# Selecting crystals of three elements by band gap

The search looks among 12 crystals of three elements for one with a band gap of 7.9 eV ± 0.2 eV. Candidates are calculated one by one with HSE06@PBE in GPAW. Crystal structures were taken from earlier PBEsol relaxations. The mean atomic mass of each candidate is known in advance:

\begin{tabular}{lrr}
\hline
candidate & structure & mean atomic mass (u) \\
\hline
Al2GaN3 & Immm & 28 \\
Cs2ZnCl4 & P2\_1/m & 68 \\
Mg3TeS2 & P31m & 44 \\
ZnPbTe2 & R3m & 132 \\
Zr2SN2 & Immm & 49 \\
K5Sr2As3 & I4/mmm & 60 \\
LiGaF4 & P-43m & 25 \\
KAu3Se2 & P-3m1 & 131 \\
Na2BrF & P4/mmm & 36 \\
KPt2S3 & R-3m & 88 \\
HfSiO4 & P4/nbm & 45 \\
TaAlO4 & I4\_1md & 45 \\
\hline
\end{tabular}

Among crystals of three elements, a higher mean atomic mass has mostly gone with a smaller band gap in earlier results, and the search uses this as a guide.

1. First, KPt2S3 is calculated. Its band gap is 2.1 eV.
2. Below target, so the search moves to Al2GaN3, with a lower mean atomic mass (28 u), and obtains 4.0 eV.
3. That is too low, so a crystal with a lower mean atomic mass comes next: LiGaF4, with a mean atomic mass of 25 u. It gives 8.0 eV.

This crystal fits the requirement within the tolerance, which completes the search after three runs.